### The biaxial strain in the (0001) plane at which YAl2GaO6 (R32) reaches a target mean nearest-neighbour distance

The mean nearest-neighbour distance of YAl2GaO6 (R32) is calculated at several values of biaxial strain in the (0001) plane with SevenNet-l3i5 in SevenNet, until it reaches 1.9771 Å to within 0.0010 Å. Runs can be carried out at 0, +1, +2 and +3 %, and nowhere in between.

The search begins at 0 %, which gives 1.9576 Å. At this stage the result is too low. It is known that stretching a crystal usually moves its atoms apart, so the search moved to +2 %, which gave 1.9720 Å. On a linear estimate from the two latest runs, the target lies near +2.7 %. The nearest setting is +3 %, giving 1.9776 Å. That is close enough to the target of 1.9771 Å, and the search stops after three runs.